Which of 10 crystals of the CsCl type reaches a density of 6.643 g/cm³, within 0.200 g/cm³? To answer this, the density is calculated with LDA in CP2K, one candidate after another. The table below lists the candidates together with their mean atomic mass, which is already known.

```
candidate  mean atomic mass (u)
InMo                      105.4
YZn                        77.1
TiCu                       55.7
CdAg                      110.1
YCu                        76.2
MnAl                       41.0
MgNi                       41.5
LaTe                      133.3
CoSi                       43.5
ScZn                       55.2
```

Among crystals of the CsCl type, a higher mean atomic mass has mostly gone together with a higher density in earlier results, which provides a guide for the search. For the first candidate, LaTe, the result is 7.618 g/cm³. Because the value exceeds the target, CdAg is tried next, since its mean atomic mass of 110.1 u is lower. It returns 10.327 g/cm³. Against the rule of thumb, CdAg takes the value further from the target, so the mean atomic mass evidently does not decide the outcome on its own. The search goes on from here. With the value too high, the next choice is MgNi, which has a lower mean atomic mass of 41.5 u and gives 5.214 g/cm³. A linear estimate based on the last two results suggests a mean atomic mass of about 60.7 u. Of the remaining crystals, TiCu (55.7 u) lies nearest to this, and its result is 6.790 g/cm³. This is accordingly the crystal that the search set out to find.